Here we search for the strain along [0001] under uniaxial stress that gives W3Mo5N8 (P3m1) a volume per atom of 10.22 Å³, to within 0.01 Å³. The calculations are done with PET-OMat-S, using UPET 0.3.1. Only the following settings are open to us for calculations: 0, +0.8, +1.6 and +2.4 %. Any answer must come from one of these.

Our first calculation is at 0 %, and the result is 10.17 Å³. The value so far is too low. We know that stretching a crystal usually gives it more volume, so the next setting should lie on the side this points to. We try +1.6 %, which gives 10.26 Å³.

A straight line through the last two runs reaches the target at about +0.89 %. The nearest setting available is +0.8 %, and it gives 10.22 Å³. We have reached 10.22 Å³ within the tolerance, and the search ends here.